# Biaxial strain in the (0001) plane and the mean nearest-neighbour distance of Cd2TeS (P3m1)

Stillinger-Weber calculations in LAMMPS 22 Jul 2025 locate the biaxial strain in the (0001) plane that gives Cd2TeS (P3m1) a mean nearest-neighbour distance of 2.6364 Å, within 0.0020 Å. The setup permits calculations at 0, +1.5, +3 and +4.5 % and at no other settings.

A first calculation at 0 % returns 2.5992 Å.

The current result is too low, and stretching a crystal usually moves its atoms apart. The search therefore tries +3 % next and obtains 2.6236 Å.

The linear estimate from the last two runs puts the target near +4.6 %. We run the closest setting, +4.5 %, and get 2.6367 Å.

That meets the target of 2.6364 Å within the tolerance, and the search stops.